The following runs, performed with PBE in SIESTA 5.4.2, seek the thickness of a film with (11-20) faces that brings the electron affinity of MgCd3Te2S2 (R3m) to 3.60 eV, with a tolerance of 0.03 eV. The structural parameters on which these values rest were obtained in an earlier relaxation with PBEsol. Calculations are available only at the following settings: 4.3, 6.5, 8.7 and 10.8 Å.

The search begins at 4.3 Å, where the result is 3.23 eV.

At the extreme setting used first, the value was too low. This leaves only the settings on one side to be tried. The run at 6.5 Å gives 3.61 eV. This is close enough to the target of 3.60 eV to satisfy the tolerance. The search therefore ends, having required two runs.